The question was which of 11 crystals that contain indium has an effective electron mass of 0.34 mₑ, within 0.02 mₑ. I calculated the effective electron mass one candidate at a time with r2SCAN in VASP. For the geometries, I used structures relaxed with PBE.

For each candidate, the minimum direct gap is known from previous calculations:

| candidate | structure | minimum direct gap (eV) |
|---|---|---|
| Y3Al3In2N8 | Cm | 1.86 |
| Al3InN4 | P3m1 | 1.73 |
| AlInP2 | R3m | 1.95 |
| Al2In5As3P4 | R3m | 0.72 |
| ScInN2 | Cm | 1.88 |
| Al2InN3 | Immm | 3.05 |
| YGa2InO6 | R3 | 3.04 |
| Al2In3Sb3P2 | Imm2 | 0.47 |
| InAlN2 | P-4m2 | 1.43 |
| Al3GaInN5 | R3m | 1.60 |
| Sc3InN4 | C2/m | 1.79 |

The guide here was a trend from earlier results for crystals that contain indium, in which a larger minimum direct gap mostly comes with a larger effective electron mass. Starting with Al2In3Sb3P2, I got an effective electron mass of 0.06 mₑ. To bring the value up, I chose AlInP2, with a larger minimum direct gap of 1.95 eV, and it gave 0.33 mₑ. That puts it within the tolerance, so I stopped the search with this crystal.